The search looks among 10 crystals that contain phosphorus for one with a band gap of 0.83 eV, to within 0.06 eV. Candidates are calculated one after the other with G0W0@PBEsol in VASP. The geometries come from an earlier relaxation with PBEsol. The table below gives the mean atomic mass of every candidate, which is known in advance.

```
candidate  structure  mean atomic mass (u)
B3PN2          I-4m2                 15.24
Ga3As2P         Imm2                 65.00
Al2InP3         Imm2                 43.62
Ga3SbP2        I-4m2                 65.48
Al4AsP3        P-43m                 34.47
In4AsP3        P-4m2                 78.39
Al4As3P           Pm                 45.46
Ga2AsP            Cm                 61.34
In4AsP3         Amm2                 78.39
Al2InAsP2       Imm2                 50.94
```

Among crystals that contain phosphorus, a higher mean atomic mass has mostly gone with a smaller band gap in earlier results, and the search uses this as a guide.

1. The calculation for Al2InP3, the first candidate, gives 2.20 eV.
2. Since the value is too high, the search turns to a higher mean atomic mass, choosing In4AsP3 (P-4m2) (78.39 u). It gives 0.80 eV.

Since the value is within the tolerance, this crystal is the answer, and no further crystals need to be checked.